Which of 9 crystals of space group P3m1 has a maximum zone-centre phonon frequency without LO shift of 229.73 cm⁻¹, to within 20.00 cm⁻¹? The maximum zone-centre phonon frequency without LO shift is calculated for one candidate after another with PET-OMat-S in UPET 0.3.1.

Below, each candidate is listed with its known mean atomic mass.

| candidate | mean atomic mass (u) |
|---|---|
| NbSi3C4 | 28 |
| Al4GaP7N12 | 23 |
| Ni2Ru2SiGe | 70 |
| VMoSi2C4 | 31 |
| Al6CoNiCu2 | 41 |
| RbLiS2 | 39 |
| Cd5PbS6 | 80 |
| ZrHfNbN3 | 67 |
| Ga2SbAs | 84 |

Guiding the choice is a rule from earlier results for crystals of space group P3m1: as mean atomic mass rises, maximum zone-centre phonon frequency without LO shift mostly falls.

Starting with ZrHfNbN3, the calculation gives 519.88 cm⁻¹. Since the result is above the target, Ga2SbAs is chosen next for its higher mean atomic mass of 84 u. Its result is 233.38 cm⁻¹. The search is complete after two runs, since this crystal meets the target.